Which of the films that contain iridium has the wanted density of states near the Fermi level

The question was which of 9 films that contain iridium reaches a density of states near the Fermi level of 1.59 states/eV per atom within 0.04 states/eV per atom, and we answered it by calculating one candidate at a time with PBEsol in Quantum ESPRESSO 7.5.

From earlier calculations, the candidates have the following values of mean nearest-neighbour distance.

```
candidate         crystal structure    film  mean nearest-neighbour distance (Å)
Al5Ni2IrRu2(110)               P4mm   8.4 Å                                2.486
TiIrO4(010)                  P2_1/c   7.3 Å                                1.903
RhIr3(100)                   I4/mmm   7.6 Å                                2.628
PtIrSi2(010)                 P2_1/m   3.5 Å                                2.346
ScIrSi3(100)                   I4mm   4.1 Å                                2.448
AlIr(110)                 CsCl type  19.0 Å                                2.543
IrTe2(010)                     C2/m   6.0 Å                                2.564
IrRu3(100)                     Imm2   6.8 Å                                2.565
PtIr3(0001)                P6_3/mmc   4.5 Å                                2.649
```

Among films that contain iridium, a larger mean nearest-neighbour distance has mostly gone with a higher density of states near the Fermi level in earlier results, and this guides which candidate to try.

We started with AlIr(110), which gives 0.24 states/eV per atom.

As this falls short of the target, we moved to RhIr3(100), a crystal with a larger mean nearest-neighbour distance (2.628 Å), which gives 1.57 states/eV per atom.

This is within the tolerance, so the crystal sought has been found after two runs.